**Search over biaxial strain in the (100) plane for a wanted volume per atom of ZrPtS4 (P2/m)**

This workflow looks for the biaxial strain in the (100) plane that brings the volume per atom of ZrPtS4 (P2/m) to 19.92 Å³, allowing a deviation of 0.04 Å³, and answers the question with PBE+D3(BJ) calculations in the unnamed plane-wave code. Runs are possible only at the following settings: -1.6, -0.8, 0, +0.8 and +1.6 %.

The initial run is made at 0 % and returns 19.72 Å³.

It is known that stretching a crystal usually gives it more volume. With the value so far too low, the workflow continues on the side this indicates and calculates +0.8 %, which yields 19.90 Å³.

The value is close enough to the target, and the workflow ends the search at this point.